This search looked among 11 crystals that contain hafnium for one with a maximum zone-centre phonon frequency without LO shift of 355.1 cm⁻¹, within 20.0 cm⁻¹. Candidates were calculated one after another using MACE-MPA-0 in MACE 0.3.16. Values of the bulk modulus were available from earlier calculations for all candidates. They are collected in the table below.

| candidate | structure | bulk modulus (GPa) |
|---|---|---|
| HfSi5N8 | R-3m | 264 |
| Hf3VN4 | Pmmm | 258 |
| Hf2TiNbS8 | Cmm2 | 84 |
| HfV3Se8 | P1 | 51 |
| HfTaNi6 | P-6m2 | 205 |
| HfNi2Si | Pmma | 174 |
| Hf3CrC2N2 | P4mm | 242 |
| ZrHf2Cr2N5 | R3m | 227 |
| Hf5NbC6 | C2/m | 293 |
| HfTaSi2 | P4/mmm | 130 |
| HfWSi4 | F222 | 187 |

Candidates were chosen using a trend seen in earlier results for crystals that contain hafnium, where a higher bulk modulus mostly came with a higher maximum zone-centre phonon frequency without LO shift. The first calculation, for Hf3CrC2N2, gave a maximum zone-centre phonon frequency without LO shift of 595.0 cm⁻¹. Since the value was too high, HfNi2Si was calculated next, as its bulk modulus of 174 GPa was lower. The result was 560.0 cm⁻¹. This was too high, so a crystal with a lower bulk modulus came next: Hf2TiNbS8, with a bulk modulus of 84 GPa. It gave 373.5 cm⁻¹. This was the crystal that had been looked for, and the search ended after three runs.